### Search among crystals of space group Cm for a specified minimum direct gap

From a set of 9 crystals of space group Cm, a crystal with a minimum direct gap of 2.912 eV (tolerance 0.090 eV) is sought. The calculations are carried out with PBE in Quantum ESPRESSO, for one candidate at a time. For each candidate, the mean nearest-neighbour distance is available from earlier work and appears in the table below.

| candidate | mean nearest-neighbour distance (Å) |
|---|---|
| TiSiN2O | 1.7310 |
| KScCd2F8 | 2.1032 |
| Zr2TiPb3O9 | 2.0774 |
| Zn2GaIn3O8 | 2.0262 |
| Y2In3BP6 | 2.4107 |
| Zn3Te2S | 2.4866 |
| SiGe2SnS5 | 2.3560 |
| Al2GaSbAs2 | 2.5157 |
| TaNbO5 | 1.8857 |

For crystals of space group Cm, previous results show a tendency for the minimum direct gap to be smaller where the mean nearest-neighbour distance is larger. This is used to guide the search.

SiGe2SnS5 is taken as the starting candidate, and its minimum direct gap is found to be 1.102 eV. This lies below the target. With its smaller mean nearest-neighbour distance of 1.8857 Å, TaNbO5 is calculated next and gives 2.893 eV. With this result inside the tolerance, the crystal sought has been found after two runs.